# The biaxial strain in the (010) plane at which PdPt3SiGe3 (Pm) reaches a target density

We want to find the biaxial strain in the (010) plane at which the density of PdPt3SiGe3 (Pm) reaches 11.854 g/cm³, within 0.008 g/cm³. To answer this, we run calculations with SevenNet-l3i5 in SevenNet 0.13.0. Only the settings -1.6, -0.8, 0, +0.8 and +1.6 % are open to us for calculations.

We start at 0 % and obtain 11.809 g/cm³. So far the result is too low. We know that stretching a crystal usually lowers its density. This points to -0.8 %, which yields 11.849 g/cm³. This lies within the tolerance of the target, so the search ends after two runs.